Finding a crystal with a specified Debye temperature among crystals that contain indium

A Debye temperature of 93.3 K, with a tolerance of 20.0 K, is to be found among 9 crystals that contain indium. Each candidate is calculated separately with PET-MAD-S 1.6 in UPET. Earlier calculations provide mean nearest-neighbour distance for all candidates, as summarised below.

```
candidate,mean nearest-neighbour distance (Å)
La3GaIn2Pt3 (Amm2),2.876
V2In (I4/mmm),2.642
In4TeS3 (C2/m),2.581
Y2ScAl2In3N8 (Pm),2.243
InPd2 (P6_3/mmc),2.685
Sc3AlInN5 (Cm),2.162
InPbI3 (Cmcm),3.264
GaIn2BiSb2 (Imm2),2.775
Sc6Al3InN10 (Pm),2.153
```

Among crystals that contain indium, Debye temperature mostly falls as mean nearest-neighbour distance rises according to earlier results. This trend was used to pick the next candidate.

1. Starting with Sc3AlInN5, a value of 765.7 K is found.
2. This is too high, so a crystal with a larger mean nearest-neighbour distance is taken next: La3GaIn2Pt3, with a mean nearest-neighbour distance of 2.876 Å. It gives 215.5 K.
3. As the result is above the target, InPbI3 was chosen next for its larger mean nearest-neighbour distance (3.264 Å). This gives 92.7 K.

The result lies within tolerance, so this is the crystal being searched for.